Which biaxial strain in its plane brings HfSn2SeS5 (single layer) to the set band gap

Target: a band gap of 0.637 eV for HfSn2SeS5 (single layer), within 0.004 eV, to be reached by adjusting the biaxial strain in its plane. Runs use PBEsol in GPAW. Runs are possible only at -1.5, -0.75, 0, +0.75 and +1.5 %.

Run one is at +0.75 % and gives 0.700 eV. That is too high, and one run does not show which way to go, so a second run is made at −0.75 %. It gives 0.658 eV. A linear estimate from the last two runs points to about −1.50 %. The closest available setting, −1.5 %, gives 0.636 eV. Target reached within the tolerance after three runs, so no further runs are needed.